Calculations with PET-OMat-S in UPET are used to find a pressure for Al2PN (P3m1). At that setting, the lattice parameter a should equal 3.421 Å within 0.008 Å. Only the settings 0, 5, 10 and 15 GPa can be computed. Values between them are not available.

A first calculation at 0 GPa yields 3.484 Å. So far the result is too high. It is known that pressure usually shortens the lattice parameters. The search therefore moves to 5 GPa. The value there is 3.422 Å. This is within the tolerance. No further run is needed.